Calculations with PBEsol in VASP are used to find the biaxial strain in the (010) plane at which Si5GeN8 (Pm) has a minimum direct gap of 3.53 eV. A deviation of up to 0.03 eV is accepted. The available settings are -1.2, 0, +1.2 and +2.4 %, and no others can be run.

Starting at -1.2 %, the calculation gives 4.07 eV. The first run used a setting at one end of the range, and its result was too high. Only settings on one side of it remain. The next run uses 0 % and gives 4.05 eV. The last step went the right way but not far enough. The next run, further on at +1.2 %, gives 3.82 eV. A straight line through the last two runs reaches the target at about +2.7 %. The nearest available setting is +2.4 %, which gives 3.51 eV. This is within the tolerance. The search is complete.